Tuning the volume per atom of Mg2ZnO3 (P-3m1) by varying the strain along [0001] under uniaxial stress

Using PBEsol in the unnamed code, we searched for the strain along [0001] under uniaxial stress at which Mg2ZnO3 (P-3m1) has a volume per atom of 9.56 Å³, within 0.01 Å³. Only -1.6, -0.8, 0, +0.8 and +1.6 % are available as settings for the runs.

We started at 0 %. This gives 9.47 Å³. The current result is too low. Because stretching a crystal usually gives it more volume, the search moved to +0.8 %, which gave 9.52 Å³.

From a straight line through the last two results, the target lies at about +1.44 %. At +1.6 %, the closest setting, the value is 9.56 Å³. The search stops here, since the result matches 9.56 Å³ within the tolerance.

We list the runs in the table below. They appear in the order in which they were made.

```
strain (%)  volume per atom (Å³)
0                           9.47
0.8                         9.52
1.6                         9.56
```